Finding the biaxial strain in the (100) plane at which Si3Ge (P-4m2) reaches a target density

Here the task is to tune the biaxial strain in the (100) plane until the density of Si3Ge (P-4m2) is 3.07 g/cm³, within 0.01 g/cm³. The runs are done with PBEsol in VASP. The settings you can choose from are -3, -1.5, 0, +1.5 and +3 %, and nothing in between can be run.

The first run, at 0 %, gives 3.14 g/cm³. So far the value is too high. Since stretching a crystal usually lowers its density, the next run uses +1.5 %, which gives 3.07 g/cm³. The result is within the tolerance, and the search is finished after two runs.